The volume per atom of LiGaSeS (I2_12_12_1) is to be brought to 21.32 Å³, within 0.03 Å³, by a suitable choice of biaxial strain in the (001) plane. The calculations use r2SCAN in the unnamed plane-wave code. Only the settings -1.5, -0.75, 0, +0.75 and +1.5 % are available for runs.

A first run is made at −0.75 %. It gives 21.45 Å³.

It is known that stretching a crystal usually gives it more volume. As the value obtained so far is too high, the search moves to −1.5 %, and the result there is 21.31 Å³.

Since this falls within the tolerance, the search is complete after two runs.

By interpolation between the runs, the setting for exactly 21.32 Å³ is about −1.446 %.